Using PBE+D3(BJ) in the unnamed plane-wave code, we went through 11 crystals of space group R3m that contain sulfur one candidate at a time, looking for one with a volume per atom of 28.7 Å³, within 0.4 Å³.

The mean atomic mass of each candidate is already available, as the following table shows.

```
candidate     mean atomic mass (u)
Zn2Hg2TeSe2S                 106.2
MoS2                          53.4
Nb3WTe4S4                     91.8
NbS2                          52.3
Sb2Te2S                      106.2
SnTeS                         92.8
BiSb3Te3S3                   105.3
BiSbSeS2                      94.8
Bi2TeSeS                     131.3
ZnHgSeS                       94.3
NbSeS                         68.0
```

For crystals of space group R3m that contain sulfur, earlier results indicate that the volume per atom is mostly larger where the mean atomic mass is higher. We rely on this when choosing candidates.

For ZnHgSeS, the first candidate, we obtain 24.1 Å³. The value lies below the target, so we move to Bi2TeSeS, whose higher mean atomic mass of 131.3 u should help. It gives 29.0 Å³. This is within the tolerance of the target value, so this crystal is the one we were looking for, found after two runs.